The task is to locate the pressure at which PH20C20S12O4F6 (P-1) reaches a lattice parameter b of 8.53 Å, with a tolerance of 0.05 Å. Calculations were done with r2SCAN+D3(BJ) in the unnamed plane-wave code. Runs are available only at 0, 1.5, 3 and 6 GPa.

A first calculation at 0 GPa returns 8.90 Å. So far the value is too high, and pressure usually shortens the lattice parameters. On that basis 3 GPa is next. Outcome: 8.28 Å. From the last two points, a linear estimate places the target at about 1.8 GPa. The run at 1.5 GPa, the closest setting, returns 8.54 Å. This lies within tolerance of the target of 8.53 Å, and the search ends after three runs.